## The mean nearest-neighbour distance of MoGe2 (Pnma) as a function of thickness of a film with (001) faces

This section reports on a search for the thickness of a film with (001) faces at which MoGe2 (Pnma) attains a mean nearest-neighbour distance of 2.6048 Å, with a tolerance of 0.0007 Å. All runs use MACE-MPA-0 in MACE 0.3.16. Calculations can be carried out only at the following settings: 4.3, 8.5, 12.8 and 17.1 Å.

The initial run was made at 4.3 Å and produced 2.5614 Å.

The starting setting was the most extreme one available. Its value fell short of the target. Settings on the far side do not exist, so the search moved the other way. With 12.8 Å, the value is 2.6027 Å.

The last step went in the right direction but not far enough, so the next run was made further on, at 17.1 Å. It gave 2.6044 Å.

This lies within the tolerance of the target, and the search is concluded after three runs.